At which strain along [001] under uniaxial stress does the mean nearest-neighbour distance of PbO2 (Pa-3) reach 2.181 Å, within 0.001 Å? Calculations with r2SCAN in VASP 6.6.1 answer this. Each run must use one of the following settings: 0, +1.5, +3 and +4.5 %.

A first run at 0 % yields 2.196 Å.

Result of the first run, at the edge of the range: too high. The search therefore moves to the only side left and runs +3 %, obtaining 2.181 Å.

That is close enough to 2.181 Å, and no further runs are made.